Among 11 crystals that contain titanium, a crystal with a bulk modulus of 217.47 GPa is sought, with a tolerance of 3.00 GPa. Each candidate is calculated in turn, using GFN1-xTB in tblite. The table below lists the volume per atom for each candidate. The values come from earlier calculations.

| candidate | structure | volume per atom (Å³) |
|---|---|---|
| HfTi3CN3 | P4mm | 9.7 |
| Ti2VCN2 | C2 | 8.7 |
| TiW2MoS8 | Pmm2 | 17.1 |
| TiSi4GeN8 | I-4 | 10.7 |
| HfTi3CN3 | R3m | 9.8 |
| Ti3VC2N2 | Cm | 8.9 |
| HfTi5C3N3 | Cm | 9.8 |
| Ti4C3N | Pm-3m | 9.7 |
| HfTi3C2N2 | Pmmm | 10.0 |
| HfTi3C4 | C2/m | 10.4 |
| TiSi8SnC10 | R3m | 11.5 |

Among crystals that contain titanium, a larger volume per atom mostly goes with a lower bulk modulus, as earlier results show. The search uses this to choose the next candidate.

The first candidate, TiSi8SnC10, gives 195.19 GPa. A result that is too low calls for a smaller volume per atom. The candidate TiSi4GeN8 has 10.7 Å³. It yields 182.21 GPa. The result for TiSi4GeN8 runs against the expected trend. Thus the volume per atom is not the only factor. Since the result is too low, Ti3VC2N2 is chosen next for its smaller volume per atom of 8.9 Å³. It yields 248.12 GPa. Since the result lies above the target, a crystal with a larger volume per atom is taken next: HfTi3C2N2, at 10.0 Å³, which gives 215.76 GPa. This value is within the tolerance. The search thus ends after four runs with this crystal.